## Picking out one of the crystals that contain calcium with a given shear modulus

We have 9 crystals that contain calcium and want the one whose shear modulus is 172.7 GPa, within 3.0 GPa. Each candidate gets its own r2SCAN calculation in the unnamed code, one after another. The earlier calculations give us the mean nearest-neighbour distance of every candidate, as the table shows:

| candidate | structure | mean nearest-neighbour distance (Å) |
|---|---|---|
| CaAl2 | cubic Laves | 2.99 |
| CaSn3Se2S2 | P4/mmm | 2.95 |
| CaCd | CsCl type | 3.31 |
| CaSiO3 | cubic perovskite | 1.93 |
| Ca3SiSe | Imma | 2.85 |
| CaRuO3 | cubic perovskite | 2.11 |
| Ca2TiSnO6 | Pmm2 | 2.02 |
| Ca2In2O5 | C2/c | 2.15 |
| BaCa3Sb2O | I4mm | 2.78 |

We lean on earlier results for crystals that contain calcium here, which show that those with a larger mean nearest-neighbour distance mostly have a lower shear modulus.

Our first pick is CaRuO3. It comes out at 87.1 GPa. Since that is too low, CaSiO3, with a smaller mean nearest-neighbour distance of 1.93 Å, is next. Result: 170.8 GPa. So this is the crystal we were looking for.